Finding the biaxial strain in the (0001) plane at which the volume per atom of InN (wurtzite) is 16.36 Å³, within 0.04 Å³, took several PET-OMat-S calculations in UPET 0.3.1, which I describe below. Bear in mind that the calculations can be set up at 0, +1.2, +2.4 and +3.6 % and at no other settings.

I started at 0 % and got 16.09 Å³. Since the value was too low and stretching a crystal usually gives it more volume, the sensible next step was +2.4 %. It gave 16.58 Å³.

A linear estimate from the last two runs gives roughly +1.3 %, and since +1.2 % is the nearest available setting, I ran that and obtained 16.33 Å³. Since this lies within the tolerance, the search was complete after three runs.